# Picking a crystal by its density among crystals that contain selenium

Take 11 crystals that contain selenium. We're looking for a density of 7.64 g/cm³, to within 0.10 g/cm³. We compute one candidate at a time, with PET-OMat-S in UPET. We don't have to calculate the mean atomic mass. It's already known for every candidate:

```
candidate          mean atomic mass (u)
MgZn3Se4 (Pm-3m)                     67
Zn4CdSe4S (Imm2)                     72
MnZn4Se5 (R3m)                       71
KNbCu2Se4 (Ama2)                     72
Sn3Se2S (Immm)                       91
MgCd2Se2S (P3m1)                     73
Pb6TeSe5 (P-6m2)                    147
HgPb4Se5 (I4/mmm)                   142
Na2Sb2TeSe3 (Pm)                     82
MgIn2Se4 (I-42m)                     81
MnCuTeSe (R3m)                       81
```

Earlier results for crystals that contain selenium show a pattern. Those with a higher mean atomic mass mostly have a higher density. We use that to pick the next candidate. We start with MgCd2Se2S. Its density comes out at 5.57 g/cm³. The value is too low, so we move to a higher mean atomic mass. We take HgPb4Se5 (142 u) and get 8.15 g/cm³. The value is too high, so we move to a lower mean atomic mass. We take Sn3Se2S (91 u) and get 5.63 g/cm³. Here is where the search stands after three runs. Going by the results and the rule that guided us, the crystal we want should have a mean atomic mass between 91 u and 142 u. No candidate left to try sits in that window. The closest result was for HgPb4Se5, with 8.15 g/cm³.